## Volume per atom of MgCd3Sn2O8 (Pm) as a function of biaxial strain in the (100) plane: locating a target value

The aim is to find the biaxial strain in the (100) plane at which the volume per atom of MgCd3Sn2O8 (Pm) reaches 12.897 Å³, to within 0.030 Å³. This is answered with SevenNet-l3i5 calculations in SevenNet. Only the settings -2, -1, 0, +1 and +2 % are available for these runs.

Starting at 0 % yields 12.762 Å³. The value so far is too low. Since stretching a crystal usually gives it more volume, the next setting lies on the side this indicates, and +2 % gives 13.065 Å³. On a linear estimate from the two most recent runs, the target lies near +0.9 %. A run at +1 %, the nearest available setting, gives 12.911 Å³. This falls within tolerance, so the search is complete after three runs.